The minimum direct gap of Ca2GeO4 (I4/mmm) should come to 6.321 eV, give or take 0.050 eV. We vary the pressure and compute the minimum direct gap with HSE03 in the unnamed code. Before the calculations, the structures were relaxed with PBEsol. We can only run the calculations at 0, 5, 10 and 15 GPa.

First run: 0 GPa, giving 5.299 eV.

After a first run at the end of the range that came out too low, only one direction is left. 5 GPa gives 5.660 eV.

A linear estimate from the last two runs points to about 14.2 GPa. We run the nearest setting, 15 GPa, and get 6.299 eV.

The run at 15 GPa gives 6.299 eV, which meets the target of 6.321 eV. In all, three runs were needed.